To find the crystal among 13 crystals that contain indium whose band gap is 2.404 eV, within 0.200 eV, the candidates were calculated one by one with VASP 6.6.1 at the mBJ level. The geometries were not relaxed as part of these calculations, but had been relaxed beforehand with PBE. Since the mean atomic mass is already available for every candidate, it is given in the following table.

| candidate | structure | mean atomic mass (u) |
|---|---|---|
| Al2GaInS6 | R3 | 43 |
| Al2GaInN4 | Pm | 37 |
| AlInSbAs | Pm | 85 |
| In4AsP3 | Amm2 | 78 |
| Sc4InN5 | I4/mmm | 36 |
| ScIn3O6 | R3 | 49 |
| In3BN4 | Pm | 51 |
| AlInBi2 | P-4m2 | 140 |
| In4SbAs2P | P-42m | 95 |
| InBAsP | R3m | 58 |
| InBO3 | R-3c | 35 |
| In3Sb2As | Imm2 | 110 |
| AlGa2InSb3As | Cm | 90 |

For crystals that contain indium, earlier results indicate that a higher mean atomic mass usually goes together with a smaller band gap. This helped in deciding which candidate to try. The first candidate is AlInSbAs, whose band gap comes out as 0.570 eV. As this is too low, a crystal with a lower mean atomic mass was needed, so Al2GaInS6 (mean atomic mass of 43 u) came next and gave 2.388 eV. This value is sufficiently close to the target, so this crystal is the one the search was aiming for.